**In-plane stress of TaNb5Al4Mo6 (C2) as a function of biaxial strain in the (001) plane**

The aim is to find the biaxial strain in the (001) plane for which TaNb5Al4Mo6 (C2) has an in-plane stress of 8.778 GPa, with a tolerance of 1.000 GPa. Each run is a calculation with PBE in VASP 6.6.1. Results can be looked up for the settings -2.4, -1.2, +1.2 and +2.4 %, but not for any intermediate setting.

A first calculation at +1.2 % yields 4.535 GPa. At this point the result is too low. It is known that more stretching needs more tensile stress. The search therefore continues with +2.4 %, and the value becomes 8.564 GPa. This is within the tolerance, so the search stops here.